Aim: a crystal among 12 crystals of four elements with a lattice thermal conductivity at 300 K of 15.12 W/(m K), within 0.50 W/(m K). Method: PET-MAD-S 1.6+D3(BJ) in UPET, one candidate at a time.

Earlier calculations give the following Debye temperature for the candidates.

| candidate | elastic Debye temperature (K) |
|---|---|
| Li2Zn2AsP (P-4m2) | 456.0 |
| MgCd4Te3Se2 (R3m) | 167.8 |
| HfSiSn2O8 (Cmmm) | 614.0 |
| CaAlSbO (P6_3mc) | 362.9 |
| ZnCd4Te3Se2 (R3m) | 174.5 |
| CaAlPO (P6_3mc) | 547.9 |
| SiSn2PbO8 (Cmmm) | 547.6 |
| Cd4HgTe3Se2 (R3m) | 154.2 |
| CaAlBiO (P6_3mc) | 290.3 |
| Zn2CdHgSe4 (R3m) | 202.0 |
| CaAlAsO (P6_3mc) | 458.0 |
| Zn2CdHgS4 (R3m) | 231.0 |

Among crystals of four elements, a higher Debye temperature has mostly gone with a higher lattice thermal conductivity at 300 K in earlier results. I let this guide my choice. I begin with CaAlAsO and obtain a lattice thermal conductivity at 300 K of 9.78 W/(m K). The value is below the target. I move to CaAlPO, whose Debye temperature is higher (547.9 K), and obtain 12.62 W/(m K). With the result below the target, I go to a higher Debye temperature and calculate HfSiSn2O8 (614.0 K). It gives 14.88 W/(m K). At 14.88 W/(m K), HfSiSn2O8 meets the target of 15.12 W/(m K). I needed three runs.